# Biaxial strain in the (111) plane and the lattice thermal conductivity at 300 K of SrO (rock salt)

The runs below seek the biaxial strain in the (111) plane at which SrO (rock salt) has a lattice thermal conductivity at 300 K of 16.8 W/(m K), within 0.2 W/(m K). All of them were carried out with PET-MAD-S 1.6+D3(BJ) in UPET. Runs can be carried out at -1, -0.5, 0, +0.5 and +1 % and at no other settings.

A first calculation at 0 % returns 15.1 W/(m K).

This is too low, and a single run does not show which way to move, so a second run is made at +1 %, which gives 12.3 W/(m K).

From a straight line through the previous two points, the target should lie at about −0.61 %. The run at −0.5 %, the closest setting available, returns 15.8 W/(m K).

According to a linear estimate based on the last two runs, the target is reached at about −0.93 %. The nearest available setting is −1 %, where the result is 16.8 W/(m K).

That result lies close enough to the target of 16.8 W/(m K), and no further runs were needed.

The table below lists every run described above in the order in which it was carried out.

| strain (%) | lattice thermal conductivity at 300 K (W/(m K)) |
|---|---|
| 0 | 15.1 |
| 1 | 12.3 |
| −0.5 | 15.8 |
| −1 | 16.8 |